For GaN (wurtzite), the question is which biaxial strain in the (0001) plane gives a band gap of 3.320 eV within 0.020 eV. Each run is an HSE06@PBE calculation in GPAW 26.7.0. Before these calculations, all structures had been relaxed with PBEsol. The answer is limited to the computed settings, which are -1.6, -0.8, 0, +0.8 and +1.6 %.

The search begins at 0 % with a result of 3.208 eV. This is too low, and one run does not show which way to go, so a second run is made at +1.6 %. It gives 2.988 eV. The last two results, joined by a straight line, point to about -0.81 %. At -0.8 %, the nearest setting, the result is 3.264 eV. By linear estimate from the last two runs, the target lies near -1.29 %. The run at -1.6 %, the closest setting available, gives 3.307 eV. This value is close enough to 3.320 eV, so no further runs are needed. Total: four runs.